At what biaxial strain in the (0001) plane does the band gap of ScInO3 (R-3) reach 3.583 eV, to within 0.009 eV? We answer this with calculations using r2SCAN in VASP 6.6.1. Before these calculations, all structures were relaxed using PBEsol. Calculations are possible at -1, -0.5, 0, +0.5 and +1 %, but not at any setting in between.

At -0.5 %, the first calculation gives 3.676 eV. This lies above the target, and one point alone does not tell us which way to move. At 0 % we obtain 3.639 eV.

The last step went in the right direction but not far enough, so the next run is at +0.5 %. It gives 3.599 eV. The direction was right but the step too short, so we continue to +1 %, which gives 3.556 eV. The target of 3.583 eV lies between the results for +0.5 % and +1 %, which are neighbouring settings, but neither result falls within the tolerance. The closer of the two is +0.5 %, with 3.599 eV. A straight line between the two results would reach the target at about +0.69 %.